We want to know at what pressure the mean nearest-neighbour distance of MnPt3 (Cu3Au type) comes to 2.758 Å, give or take 0.001 Å. To find out, we run SevenNet-l3i5 in SevenNet. Runs can only be done at the following settings: 0, 1.5, 3 and 6 GPa.

Our starting point is 0 GPa, with a result of 2.782 Å.

A value that is too high has to be corrected, and because pressure usually brings the atoms closer together, the correction means going to 1.5 GPa. That run gives 2.776 Å.

Fitting a straight line to the last two points gives about 6.0 GPa. The closest setting we can use is 6 GPa, with a result of 2.758 Å.

That is close enough to 2.758 Å, and the search ends after three runs.